The task is to find, among 11 crystals of space group Pmn2_1, a crystal with a mean nearest-neighbour distance of 2.585 Å, give or take 0.010 Å. Calculations with MACE-MPA-0, carried out in MACE, are made for one candidate after another.

Below, the candidates are listed together with their mean atomic mass, which is already known.

```
candidate   mean atomic mass (u)
HfNiSi2                       73
HfCo2MoSi2                    75
CsRbPb2Br6                   111
ZrNiSi2                       52
MnCo2WP2                      70
ZrPtSi2                       86
Ba2CdHgO4                     81
MnGaFeBi                      97
NiPtSi2                       77
TiNiSi2                       41
CoNiSi2                       43
```

Earlier results for crystals of space group Pmn2_1 show that those with a higher mean atomic mass mostly have a larger mean nearest-neighbour distance as well. This trend guides the choice of which candidate to try next.

Our first calculation is for MnCo2WP2, and it returns a mean nearest-neighbour distance of 2.257 Å. The result falls short of the target. We therefore choose MnGaFeBi, with its higher mean atomic mass of 97 u, and the calculation gives 2.602 Å. That result is too high, so a crystal with a lower mean atomic mass comes next: ZrPtSi2, whose mean atomic mass is 86 u. It gives 2.579 Å. With that, the search is over, since this crystal matches the target within the tolerance after three runs.